Finding the strain along [001] under uniaxial stress at which SnPbO3 (cubic perovskite) reaches a wanted minimum direct gap

We look for the strain along [001] under uniaxial stress at which SnPbO3 (cubic perovskite) has a minimum direct gap of 3.240 eV (to within 0.010 eV), using rSCAN in VASP 6.6.1. We used structures previously relaxed at the PBEsol level. Runs can be performed at -2, -1, 0, +1 and +2 %, but not at any intermediate setting.

A first run at 0 % gives 3.328 eV. The value is above the target. A second run at +2 % is needed to find the direction, and gives 3.160 eV. A linear estimate from the last two results points to about +1.0 %, so we run at +1 % and obtain 3.242 eV. This is within the tolerance, so the search ends here after three runs.